## Search for a specified minimum direct gap among crystals of two elements

The task is to identify which of 8 crystals of two elements has a minimum direct gap of 2.395 eV, within 0.100 eV. The minimum direct gap is calculated for one candidate at a time with PBE0 in VASP 6.6.1. Prior to these calculations, all structures were relaxed with r2SCAN. Known values of the mean atomic mass for the candidates are as follows.

| candidate | structure | mean atomic mass (u) |
|---|---|---|
| Si7Sn | R3m | 39.41 |
| WO3 | P4/ncc | 57.96 |
| Ga2O3 | Pbcn | 37.49 |
| In2O3 | Pbcn | 55.53 |
| AlP | zinc blende | 28.98 |
| CdTe | wurtzite | 120.00 |
| WSe3 | P4/ncc | 105.19 |
| WS3 | P4/ncc | 70.00 |

For crystals of two elements, earlier results indicate that the minimum direct gap is mostly smaller where the mean atomic mass is higher. This trend is used to select the next candidate.

For In2O3, the first candidate, the calculated minimum direct gap is 3.179 eV. To lower the result, the next crystal has a higher mean atomic mass: WS3, at 70.00 u. Its calculation gives 2.359 eV. The crystal sought has thus been found after two runs.